### Tuning the density of MgZnSe2 (P3m1) by means of the biaxial strain in the (0001) plane

At what biaxial strain in the (0001) plane does the density of MgZnSe2 (P3m1) reach 4.102 g/cm³, to within 0.009 g/cm³? This is answered with a series of PET-MAD-S 1.6 calculations in UPET 0.3.1. Only the settings -1.6, -0.8, 0, +0.8 and +1.6 % are available for runs in this workflow.

Starting at 0 % gives a value of 4.188 g/cm³.

Because stretching a crystal usually lowers its density and the current value is too high, the workflow selects +1.6 % as the next setting. It returns 4.103 g/cm³. With this value inside the tolerance, the workflow finishes.